At which pressure does the density of AlGa2In3N6 (Cm) come to 6.19 g/cm³, within 0.02 g/cm³? We determine this with rev-vdW-DF2 in CP2K 2026.2. Calculations are possible at 0, 4, 8 and 12 GPa and at no intermediate or further settings.

At 0 GPa, the first run yields 6.02 g/cm³. The current result is too low. It is known that pressure raises the density. The search accordingly steps to 8 GPa, where the value becomes 6.33 g/cm³. A straight line through the last two runs reaches the target at about 4.4 GPa. The nearest available setting is 4 GPa, and it gives 6.18 g/cm³. The result meets the target within the tolerance, and the search stops after three runs.

All runs discussed above appear below, listed in the order in which they ran.

```
pressure (GPa)  density (g/cm³)
0                          6.02
8                          6.33
4                          6.18
```